### ZrO2 (P2_1/c): setting the maximum zone-centre phonon frequency without LO shift through the choice of strain along [100] under uniaxial stress

The aim was a maximum zone-centre phonon frequency without LO shift of 746.1 cm⁻¹ for ZrO2 (P2_1/c), to within 0.8 cm⁻¹, by adjusting the strain along [100] under uniaxial stress. The calculations used r2SCAN in the unnamed plane-wave code. Runs are possible at -2.4, -1.2, 0, +1.2 and +2.4 % and at no other settings.

At 0 %, the calculation gives 747.7 cm⁻¹.

Because the result is too high and the trend is not yet known, I ran a second calculation at +1.2 %. The result was 743.8 cm⁻¹. This concludes the search without success. The results for 0 % and +1.2 % lie on either side of the target of 746.1 cm⁻¹, and no setting exists between them, but both miss the tolerance. Closest is 0 %, which gives 747.7 cm⁻¹. Linear interpolation puts the target at approximately +0.5 %.